The question considered is which biaxial strain in the (11-20) plane brings the density of Gd2SO2 (P-3m1) to 7.092 g/cm³, with a tolerance of 0.007 g/cm³. It is answered by CHGNet 0.3.0 calculations in the chgnet package. Results exist for the settings 0, +0.75, +1.5 and +2.25 % only. Intermediate settings were not computed.

The search begins at +1.5 %, where the result is 7.139 g/cm³. As stretching a crystal usually lowers its density, and the value obtained so far was too high, the search continued with +2.25 %. The result was 7.091 g/cm³.

As the result falls within the tolerance, the search is complete. For reference, interpolation between the runs gives about +2.234 % for exactly 7.092 g/cm³.